## Search among crystals of two elements for a target density

I looked among 11 crystals of two elements for a density of 10.80 g/cm³, within 0.50 g/cm³. The density was calculated for one candidate after another, with r2SCAN in GPAW.

For all candidates, the mean atomic mass was known beforehand. It is listed here.

| candidate | mean atomic mass (u) |
|---|---|
| CaPt5 (P6/mmm) | 169.2 |
| Cu2Ge (P4/nmm) | 66.6 |
| AlCu3 (Cu3Au type) | 54.4 |
| SrSn2 (P6/mmm) | 108.3 |
| SiSe2 (P3_121) | 62.0 |
| Cu3Au5 (I4/mmm) | 146.9 |
| HfF2 (I4/mmm) | 72.2 |
| AlF3 (ReO3 type) | 21.0 |
| ZrS (P4/nmm) | 61.6 |
| V3Ir (Pm-3n) | 86.3 |
| SrCd (CsCl type) | 100.0 |

I relied on a trend seen in earlier results for crystals of two elements: where the mean atomic mass is higher, the density is mostly higher as well. My first calculation was for HfF2. The result is 9.72 g/cm³. Since the result is too low, the next candidate has a higher mean atomic mass. I chose V3Ir (86.3 u), which gives 10.54 g/cm³. This is the crystal sought, with a value that matches 10.80 g/cm³ within the tolerance.